Goal: find which of 10 crystals that contain aluminium has a band gap of 2.528 eV, within 0.200 eV. Candidates are calculated one at a time with PBEsol0 in VASP. Structures come from an earlier relaxation with PBEsol. For guidance, the table gives the mean atomic mass of every candidate, already known.

```
candidate    structure  mean atomic mass (u)
Y2ScAl2GaN6         C2                  35.9
Y2ScAlO6         P-6m2                  34.6
AlAgCl4          P-42c                  46.1
Al2GaAs3          P3m1                  58.1
Al4SbAs2P        P-42m                  51.3
AlGaO3             R32                  28.9
AlGaP2Se8           C2                  65.9
LaYAl2O6           R32                  37.8
AlGaP2S8            C2                  34.6
NaLiAlCoO4          Cm                  22.5
```

Earlier results for crystals that contain aluminium show that those with a higher mean atomic mass mostly have a smaller band gap. This guides the choice.

The first calculation, for Y2ScAlO6, gives 5.561 eV. This is too high, so next is a crystal with a higher mean atomic mass: Al2GaAs3, with 58.1 u. It gives 2.556 eV. This crystal is therefore the one looked for. Search complete after two runs.